A target defect formation energy among point defects in crystals that contain aluminium

Using r2SCAN+D3(BJ)-ATM in the unnamed code, we calculate the defect formation energy of 16 point defects in crystals that contain aluminium one after the other until one of them comes within 0.500 eV of 2.327 eV.

The candidates and their maximum shift of a host atom, as known from earlier calculations, are these:

| candidate | crystal structure | defect | max. shift of a host atom (Å) |
|---|---|---|---|
| ScAl3O6 | R3 | Al vacancy (site 2 of 3), cell of 39 atoms | 0.250 |
| ScAl3N4 | Pm-3m | N vacancy (next to 6 Al), cell of 31 atoms | 0.065 |
| La2Al2I | P6_3/mmc | La vacancy, cell of 39 atoms | 0.038 |
| AlAg | R-3m | Ag vacancy, cell of 31 atoms | 0.048 |
| ThAl2Au2 | P4/nmm | Au-on-Th antisite, cell of 30 atoms | 0.114 |
| AlIn5As6 | Cm | As-on-In antisite (site 1 of 5), cell of 36 atoms | 0.021 |
| AlN | wurtzite | Al vacancy, cell of 35 atoms | 0.187 |
| Sc2AlInO6 | R3 | Al vacancy, cell of 39 atoms | 0.349 |
| Sc3AlN4 | R-3m | N vacancy (next to 6 Sc), cell of 31 atoms | 0.060 |
| AlGaInAs3 | Cm | As vacancy (next to 2 Al and 2 In), cell of 35 atoms | 0.544 |
| YAl2 | cubic Laves | Al vacancy, cell of 47 atoms | 0.029 |
| Al3Ga2InN6 | Pm | N-on-Al antisite (site 3 of 3), cell of 24 atoms | 0.252 |
| Al3GaO6 | Cm | O vacancy (site 2 of 6), cell of 39 atoms | 0.147 |
| Al2O3 | C2/m | Al vacancy (6-fold site), cell of 29 atoms | 0.367 |
| AlGaB4N6 | Cm | N vacancy (site 4 of 6), cell of 35 atoms | 0.561 |
| Al8Mo3 | C2/m | Mo vacancy (12-fold site), cell of 32 atoms | 0.148 |

Among point defects in crystals that contain aluminium, a larger maximum shift of a host atom mostly goes with a higher defect formation energy, according to earlier results. This guided which candidate to try next.

Our first candidate, the La vacancy in La2Al2I, gives a defect formation energy of 2.969 eV. To bring the value down, we take the As-on-In antisite in AlIn5As6, which has a smaller maximum shift of a host atom (0.021 Å). This gives 2.151 eV. This crystal therefore meets the requirement, which completes the search after two runs.